Which pressure gives CoNi4Cu5 (P-6m2) the wanted lattice parameter c

The question is at which pressure the lattice parameter c of CoNi4Cu5 (P-6m2) reaches 20.24 Å, within 0.03 Å. I answered it with PBEsol calculations in VASP. Runs are possible only at 0, 5, 10 and 20 GPa.

Starting at 0 GPa gives 20.55 Å.

The value so far is too high. Since pressure usually shortens the lattice parameters, the next run was 5 GPa, which gave 20.37 Å.

The last two runs give a linear estimate of about 8.6 GPa. The next run is at 10 GPa, the nearest setting, and gives 20.22 Å.

That is within the tolerance of the target, so the search ends here.